Screening crystals that contain mercury for a target band gap

Worked exercise: from a list of 11 crystals that contain mercury, identify one with a band gap of 0.47 eV, give or take 0.03 eV. The calculations use PW91 in GPAW and are done one by one. It should be borne in mind that the atomic positions and cell shapes come from a prior relaxation with PBE.

The known mean atomic masses of the candidates are these.

| candidate | structure | mean atomic mass (u) |
|---|---|---|
| Zn2Cd2HgSe5 | Cm | 95.1 |
| Zn3Cd2Hg3S8 | P3m1 | 80.0 |
| AgHgPd2 | C2/m | 130.3 |
| Ni3HgC | Pm-3m | 77.7 |
| Cd2Hg2Te3Se | Pmm2 | 136.0 |
| Zn2Cd2HgSe3S2 | Cm | 85.7 |
| Hg2TeS | Cm | 140.2 |
| Mg2Hg2Te3Se | Pmm2 | 113.9 |
| Zn3HgS4 | P3m1 | 65.6 |
| Na2HgO2 | I4/mmm | 55.7 |
| MgHgS2 | R3m | 72.3 |

In earlier results for crystals that contain mercury, those with a higher mean atomic mass have mostly had a smaller band gap, so we choose candidates with this in mind.

1. Take Na2HgO2 first. Its calculated band gap is 1.72 eV.
2. That is too high, so we turn to a crystal with a higher mean atomic mass: AgHgPd2, whose mean atomic mass is 130.3 u. It gives 0.00 eV.
3. From a linear estimate, a mean atomic mass of about 109.9 u should hit the target. Of the remaining crystals, Mg2Hg2Te3Se is closest at 113.9 u, and its result is 0.48 eV.

With this result we have found the crystal sought, and the search ends.